We are looking for a crystal among 16 crystals of four elements whose maximum zone-centre phonon frequency without LO shift is 630 cm⁻¹, to within 20 cm⁻¹. Each candidate is calculated with PET-OMat-S in UPET 0.3.1, one after the other.

The following table lists the mean atomic mass of each candidate, known before the search.

| candidate | structure | mean atomic mass (u) |
|---|---|---|
| CoRuSiGe | Pm | 65.18 |
| ZrHfNb4N6 | C2/m | 60.45 |
| In2NiCu2Ag3 | Amm2 | 92.38 |
| Ti3Cr3Al2C4 | P3m1 | 33.47 |
| HfTiNbN3 | I4mm | 60.21 |
| MnCdPI | P3m1 | 81.31 |
| Mo2GeSnO8 | P4/mmm | 42.60 |
| Al2Cu2Te3S | C2 | 74.49 |
| Al4In4P3N5 | Pm | 45.64 |
| GaInBiP | Pmm2 | 106.12 |
| Ti2TaVSi4 | Pmmm | 55.00 |
| SrAg2SnS4 | C2/m | 68.79 |
| La2SnPbS6 | P2_1/c | 79.61 |
| ScAl2Ga3N6 | P31m | 32.68 |
| NiCuAgSn | Pmm2 | 87.20 |
| SrTiNi2Bi2 | R3m | 111.81 |

For crystals of four elements, previous results suggest that the mean atomic mass and the maximum zone-centre phonon frequency without LO shift tend to move in opposite directions: a higher mean atomic mass mostly means a lower maximum zone-centre phonon frequency without LO shift. The search makes use of this.

The search begins with MnCdPI, with a maximum zone-centre phonon frequency without LO shift of 224 cm⁻¹. This falls short of the target. A candidate with a lower mean atomic mass is needed, and ScAl2Ga3N6, with a mean atomic mass of 32.68 u, gives 711 cm⁻¹. From a linear estimate through the last two points, the target corresponds to a mean atomic mass near 40.77 u. The closest candidate left is Mo2GeSnO8, at 42.60 u, which yields 630 cm⁻¹. With this value inside the tolerance, the search is complete and this crystal is the answer.